Calculations with r2SCAN+D4 in the unnamed plane-wave code, carried out for one candidate at a time, are used to find which of 11 crystals that contain sulfur has a band gap of 3.4 eV within 0.1 eV.

The following table gives the known mean atomic mass of every candidate.

```
candidate              mean atomic mass (u)
PbS (Pnma)                            119.6
WS2 (R3m)                              82.7
SiS2 (Ibam)                            30.7
Li2S (antifluorite)                    15.3
Cu2ZnSnS4 (I-42m)                      54.9
PbS (Cmcm)                            119.6
PbS (rock salt)                       119.6
Rb2S (antifluorite)                    67.7
Na2S (antifluorite)                    26.0
La2S3 (Pnma)                           74.8
CuInS2 (chalcopyrite)                  60.6
```

For crystals that contain sulfur, previous results show a smaller band gap in most cases where the mean atomic mass is higher. This relation directs the search.

1. CuInS2 is taken first and gives 0.4 eV.
2. A result below the target calls for a crystal with a lower mean atomic mass. The next candidate, Li2S (15.3 u), gives 3.9 eV.
3. By a linear estimate, the target corresponds to a mean atomic mass of about 21.8 u. Na2S, whose mean atomic mass of 26.0 u is nearest among the remaining candidates, yields 3.1 eV.

The search ended without a match. The results so far and the rule that guided the search place the wanted crystal at a mean atomic mass between 15.3 u and 26.0 u, but none of the untried candidates lies in that range. The closest result was that of Na2S, at 3.1 eV.